At which share of As replaced by P does the maximum zone-centre vibration frequency of ZnSnAs2 (I-42d) come to 237.62 cm⁻¹, within 6.00 cm⁻¹? We find out with PBEsol in the unnamed code. We restrict the search to the settings we can compute, which are 0, 25, 50, 75 and 100 %.

Run one uses 50 % and yields 331.31 cm⁻¹. Too high. To find the direction we need a second point. At 25 % the result is 320.60 cm⁻¹.

The direction is right, the step too short. At 0 % the result is 238.58 cm⁻¹. This meets the target of 237.62 cm⁻¹. The search ends.